Search for the pressure that gives InTlSe2 (I4/mcm) the wanted transverse speed of sound

For InTlSe2 (I4/mcm), the pressure was sought at which the calculated transverse speed of sound equals 1.46 km/s within 0.01 km/s. All runs used PET-OMAD-S in UPET. Only the settings 1.5, 3, 4.5 and 6 GPa were accessible in the calculations.

The first run, at 6 GPa, gives 1.67 km/s.

Here the opening run sat at a limit of the range and came out too high. The search therefore turns to the remaining side, where 3 GPa gives 1.54 km/s.

A straight line through the last two runs reaches the target at about 1.2 GPa. The nearest available setting is 1.5 GPa, which gives 1.46 km/s.

That is close enough to 1.46 km/s, and the search concludes after three runs.